The aim was to find the biaxial strain in the (110) plane for which the density of GaRu (CsCl type) equals 10.44 g/cm³ within 0.02 g/cm³. All runs used PBEsol in GPAW 26.7.0. Calculations are available only at the following settings: -1, 0, +1 and +2 %.

At 0 %, the calculation gives 10.57 g/cm³. It is known that stretching a crystal usually lowers its density. As the value so far was too high, the search moved to +1 %, where the result was 10.45 g/cm³. This agrees with the target of 10.44 g/cm³ within the tolerance, and the search ends after two runs.